## Workflow record: volume per atom of AlInAs2 (P-4m2) controlled by strain along [100] under uniaxial stress

For AlInAs2 (P-4m2), the strain along [100] under uniaxial stress was sought at which the volume per atom equalled 25.404 Å³ to within 0.020 Å³. The runs used PET-OMAD-S in UPET. Calculations could be carried out only at -1.6, -0.8, 0, +0.8 and +1.6 %.

At -0.8 %, the first run gave 25.319 Å³. Because stretching a crystal usually gives it more volume, a result that was too low indicated which side to search next. The workflow ran 0 % and obtained 25.408 Å³. This was within the tolerance of the target, and the search ended after two runs.